This part concerns GaIn5P6 (P3m1). Using PBEsol calculations in VASP, I search for the strain along [0001] under uniaxial stress at which its volume per atom is 24.303 Å³, give or take 0.020 Å³. For this question I am limited to the settings -1.5, -0.75, 0, +0.75 and +1.5 %, and I cannot place runs between them.

My first calculation was at +0.75 %. The result is 24.604 Å³. The value so far was too high. Since stretching a crystal usually gives it more volume, I moved to -0.75 %, on the side this points to, and obtained 24.409 Å³. A straight line through the last two runs reaches the target at about -1.57 %. The nearest available setting is -1.5 %, which gives 24.314 Å³. This meets the target within the tolerance, so I concluded the search after three runs.